The aim is to find, among 9 point defects in crystals that contain boron, a crystal whose substitution energy is 2.13 eV to within 0.20 eV. Candidates are calculated one after another using SevenNet-0 in SevenNet 0.13.0. The distance to the site's neighbours of each candidate is known from earlier calculations and is listed below.

| candidate | crystal structure | defect | mean distance to neighbours (Å) |
|---|---|---|---|
| ReB2 | P6_3/mmc | P-doped, cell of 24 atoms | 1.9171 |
| MnFe2NiB2 | Fmm2 | Cu-doped, cell of 36 atoms | 2.5343 |
| Al3B5N8 | Cm | Zn-doped, cell of 32 atoms | 1.9115 |
| CoNiB | Ima2 | Fe-doped, cell of 24 atoms | 2.4649 |
| KBe2BO3F2 | R32 | Ge-doped, cell of 36 atoms | 1.7730 |
| Cr2AlB2 | Cmmm | Cd-doped, +1% biaxial strain in the (100) plane, cell of 25 atoms | 2.3467 |
| W2B | I4/mcm | V-doped, cell of 24 atoms | 2.7527 |
| ScBSe3 | I-4m2 | Ge-doped, −1.5% biaxial strain in the (001) plane, cell of 25 atoms | 2.5826 |
| BPO4 | I-4 | Ge-doped, cell of 30 atoms | 1.7544 |

Among point defects in crystals that contain boron, a larger distance to the site's neighbours has in earlier results mostly gone together with a lower substitution energy. The search makes use of this tendency. Calculation begins with Ge-doped KBe2BO3F2, which gives 4.01 eV. The value lies above the target. Moving to a larger distance to the site's neighbours, the next choice is P-doped ReB2 (distance to the site's neighbours: 1.9171 Å), with the result 0.88 eV. A straight line through the last two results puts the target at a distance to the site's neighbours of about 1.8596 Å. Of the remaining candidates, Zn-doped Al3B5N8 comes closest (1.9115 Å), and it gives 3.96 eV. The search ends without a match. Based on the results so far and the rule guiding the search, the wanted crystal should have a distance to the site's neighbours between 1.9115 Å and 1.9171 Å, yet none of the untried candidates falls in that range. The closest result was that of P-doped ReB2, at 0.88 eV.